At which biaxial strain in the (001) plane does the in-plane stress of Cu2O (Pn-3m) reach -0.278 GPa, within 0.040 GPa? This section answers the question with rigid-ion Morse calculations in LAMMPS. Calculations are available only at -1.5, -0.75, +0.75 and +1.5 %.

The search starts at +0.75 %, where the result is -0.197 GPa.

The result lies above the target. To find out which way to move, a second run is made at -1.5 %, giving 0.346 GPa.

Since the step took the result further from the target, the next run goes the opposite way, to +1.5 %. The result is -0.406 GPa.

The search ends without a suitable setting. The target -0.278 GPa lies between the results for the neighbouring settings +0.75 % and +1.5 %, but neither falls within the tolerance. The closest is +0.75 %, with -0.197 GPa, and a straight line between the two results reaches the target at about +1.04 %.